Identification of a crystal of prescribed minimum direct gap among crystals that contain selenium

A minimum direct gap of 1.398 eV, to within 0.100 eV, is sought among 14 crystals that contain selenium. One candidate at a time is calculated with r2SCAN in the unnamed plane-wave code. Prior to these calculations, all structures were relaxed using PBEsol. Known values of the mean atomic mass are given for all candidates in the following table.

```
candidate            mean atomic mass (u)
AlCuSe2 (R-3m)                         62
ZnHgSeS (R3m)                          94
Mg5Zn3Se8 (R3m)                        59
Cd5TeSeS3 (R3m)                        86
MgSeO4 (Cmcm)                          28
ScGe2Sb3Te4Se4 (Cm)                    99
ZnPb6Se7 (R-3m)                       133
Sb4SeS5 (P2_1/m)                       73
Pb4Te2SeS (P2/m)                      149
MgZn4Se4S (R3m)                        63
MgCu2SnSe4 (I-42m)                     73
Pb3SeS2 (Immm)                        127
Al2Se3 (P6_1)                          58
ZnCd2HgSe4 (Cm)                       101
```

Among crystals that contain selenium, those with a higher mean atomic mass have mostly been found to have a smaller minimum direct gap. The choice is guided accordingly.

1. A first calculation is made for Pb3SeS2, giving 0.533 eV.
2. As the value lies below the target, ZnCd2HgSe4 is selected, having a lower mean atomic mass of 101 u. It gives 0.342 eV.
3. With ZnCd2HgSe4, the distance to the target increases, so the mean atomic mass cannot be the only relevant quantity. The search is carried on. Since the result is too low, a lower mean atomic mass is required. The candidate Sb4SeS5 (73 u) gives 1.385 eV.

Sb4SeS5 meets the target with 1.385 eV, after three runs.